Finding the share of Cl replaced by F that gives SbI3Cl8 (P-1) a target mean nearest-neighbour distance

To find the share of Cl replaced by F at which SbI3Cl8 (P-1) has a mean nearest-neighbour distance of 2.0132 Å (within 0.0200 Å), I ran a series of PBE+D3(BJ) calculations in GPAW 26.7.0. Please keep in mind that only 0, 12.5, 62.5, 75 and 100 % can be computed. Intermediate settings are not accessible.

At 0 %, the calculation gives 2.4498 Å. An extreme setting was used first, and the value it produced is too high. The remaining options are all on one side, so the next run is at 12.5 %, with the result 2.3684 Å. A straight line through the last two runs reaches the target at about 67 %. The nearest available setting is 62.5 %, which gave 2.1393 Å. Drawing a straight line through the two most recent points puts the target near 90 %, so the next run is at 100 %, the closest setting available, and it yields 2.0136 Å. With the result inside the tolerance, the search stops at this point.